Task: find which of 11 gallium-doped crystals that contain oxygen has a change in volume per atom of 4.8 %, within 0.2 %. Change in volume per atom is calculated one candidate at a time with MACE-MPA-0 in MACE.

The candidates and their distances to the site's neighbours, from earlier calculations:

\begin{tabular}{lrrr}
\hline
candidate & crystal structure & defect & mean distance to neighbours (Å) \\
\hline
KAlSiO4 & P31c & Ga-doped, cell of 42 atoms & 1.838 \\
Si2GeSnO8 & Cmm2 & Ga-doped, cell of 24 atoms & 1.975 \\
SiGeO4 & Pnc2 & Ga-doped, cell of 24 atoms & 1.967 \\
AlCuO2 & P6\_3/mmc & Ga-doped, cell of 32 atoms & 1.996 \\
ZnGeO3 & R-3 & Ga-doped, cell of 40 atoms & 2.007 \\
WGe2SnO8 & Cmm2 & Ga-doped, cell of 24 atoms & 2.007 \\
HfSiO4 & F-43m & Ga-doped, cell of 24 atoms & 1.836 \\
Ba2TiSnO6 & Fm-3m & Ga-doped, cell of 40 atoms & 2.084 \\
SiGeSn2O8 & Cmmm & Ga-doped, cell of 24 atoms & 2.001 \\
LiNbO3 & R3c & Ga-doped, cell of 40 atoms & 2.010 \\
Sr2SnO4 & Cmce & Ga-doped, cell of 28 atoms & 2.030 \\
\hline
\end{tabular}

Earlier results for gallium-doped crystals that contain oxygen show that those with a larger distance to the site's neighbours mostly have a smaller change in volume per atom. This guides the choice of the next candidate. First run: Ga-doped LiNbO3, giving -0.3 %. To raise the value, Ga-doped HfSiO4 (distance to the site's neighbours 1.836 Å, so smaller) is tried: 4.7 %. The result lies within the tolerance, so the search stops at this crystal.